The target is an isotopically pure lattice thermal conductivity at 300 K of 15.4 W/(m K), within 0.6 W/(m K), and the candidates are 13 crystals that contain selenium. Calculations with PET-MAD-S 1.6 in UPET are run for one candidate after another. The search is guided by the mean atomic mass, which is known for each candidate and listed here.

| candidate | mean atomic mass (u) |
|---|---|
| Cu2AgSbSe4 (I-42m) | 84 |
| CaSe (rock salt) | 60 |
| Zn3CdTe2Se2 (P3m1) | 90 |
| CdHgSeS (Pmm2) | 106 |
| Zn4Te3Se (P-4m2) | 90 |
| MgBeSe2 (P3m1) | 48 |
| MgHgSe2 (P-4m2) | 96 |
| Zn3Cd3Se2S4 (P3m1) | 68 |
| Mg3CdSe4 (P-43m) | 63 |
| ZnGaAgSe3 (Cm) | 80 |
| Zn3Cd2SeS4 (I-4m2) | 63 |
| BaSe (rock salt) | 108 |
| NaYSe2 (R-3m) | 67 |

Previous results for crystals that contain selenium point to a common trend, in which candidates with a higher mean atomic mass mostly have a lower isotopically pure lattice thermal conductivity at 300 K. This trend is used to pick the next candidate. Starting with NaYSe2, the calculated isotopically pure lattice thermal conductivity at 300 K is 5.0 W/(m K). Because the value is too low, the search turns to MgBeSe2, which has a lower mean atomic mass (48 u). The calculation gives 18.5 W/(m K). The result is above the target. The search therefore moves to a crystal with a higher mean atomic mass, Mg3CdSe4 (63 u), which gives 10.1 W/(m K). The last two results, joined by a straight line, meet the target at a mean atomic mass of about 54 u. Of the remaining crystals, CaSe (60 u) is closest. It gives 15.9 W/(m K). With this result inside the tolerance, the crystal is identified, and the workflow stops after four runs.